Tuning the film height of CdPbO2 (single layer) by biaxial strain in its plane

At which biaxial strain in its plane does the film height of CdPbO2 (single layer) reach 1.883 Å, within 0.010 Å? This was determined by SevenNet-0+D3(BJ) calculations in SevenNet 0.13.0. Calculations are available only at -2, -1, 0, +1 and +2 %.

Starting at 0 %, the calculation returns 1.825 Å.

The value is too low. To establish which way to move, a further run is made at -2 %, with the result 1.938 Å.

Fitting a straight line to the two most recent points suggests about -1.0 %. The closest setting that can be used is -1 %, where the result is 1.882 Å.

As this lies within the tolerance around the target value, 1.883 Å, the search stops here after three runs.